### Tuning the Young's modulus of GeS2 (P4_2/nmc) through the share of Ge replaced by Si

Which share of Ge replaced by Si brings the Young's modulus of GeS2 (P4_2/nmc) to 51.6 GPa, give or take 0.5 GPa? The answer comes from r2SCAN+D3(BJ) calculations in VASP. Results are available for 0, 25, 50, 75 and 100 %, and nowhere in between.

Starting at 0 % gives a value of 40.1 GPa.

Starting from an end of the range produced a value that was too low, so all remaining candidates lie on one side. Next in line is 50 %, with a result of 53.2 GPa.

Between 0 % and 50 % the value passes the target. A run at 25 %, in that range, gives 51.9 GPa.

This is within the tolerance, so the search ends here.

By interpolation, the setting for exactly 51.6 GPa is about 24.4 %.